The aim is to find the strain along [010] under uniaxial stress at which ZnAs (Pbca) has a volume per atom of 18.94 Å³ within 0.01 Å³, using PBEsol calculations in VASP. Runs are available only at -2.4, -1.6, -0.8 and 0 %.

The first run, at -2.4 %, gives 18.88 Å³. The current value is too low, and stretching a crystal usually gives it more volume. This points to -0.8 % as the next setting. It gives 19.01 Å³. A straight line through the last two runs reaches the target at about -1.66 %. The nearest available setting, -1.6 %, gives 18.94 Å³. The value falls inside the tolerance, and the search ends here.